Using VASP 6.6.1 at the PBE level, we search for the biaxial strain in the (0001) plane at which GaInP2 (P3m1) attains a density of 4.134 g/cm³, to within 0.010 g/cm³. The settings considered here are limited to 0, +1.5, +3 and +4.5 %.

Starting at +4.5 %, we obtain 4.039 g/cm³. The result to date is too low. It is established that stretching a crystal usually lowers its density, so the search continues with +3 %, for which a value of 4.134 g/cm³ is obtained. This value meets the target within the tolerance, and no further calculations are required.